We have been working through 8 crystals that contain silicon to find one with a minimum direct gap of 5.865 eV, within 0.100 eV, by calculating the minimum direct gap of each candidate in turn with PBE in Quantum ESPRESSO. We took the crystal structures as relaxed earlier with PBEsol. For each candidate we already had the mean atomic mass, as shown in the following table.

```
candidate	structure	mean atomic mass (u)
Si3GeO8	Immm	24
SiGe3O8	C2/m	31
SiO2	I-42d	20
MgSiO3	Imm2	20
LuScSi2O7	C2	35
HfSi5C6	P3m1	33
Si3SnO8	C2/m	28
Si3Sn	P-4m2	51
```

Among crystals that contain silicon, a higher mean atomic mass has generally gone together with a smaller minimum direct gap in earlier results, so the search was steered accordingly.

A first calculation, for LuScSi2O7, yielded a minimum direct gap of 4.983 eV.

The result was too low. We therefore chose a candidate with a lower mean atomic mass, SiGe3O8 with 31 u, and obtained 2.373 eV.

The result for SiGe3O8 moved away from the target, contrary to the rule of thumb, so the mean atomic mass is evidently not all that counts. We continued the search from there. As that fell short of the target, SiO2 followed, a crystal with a lower mean atomic mass (20 u), and it gave 5.826 eV.

The search therefore stopped with this crystal as the one being looked for.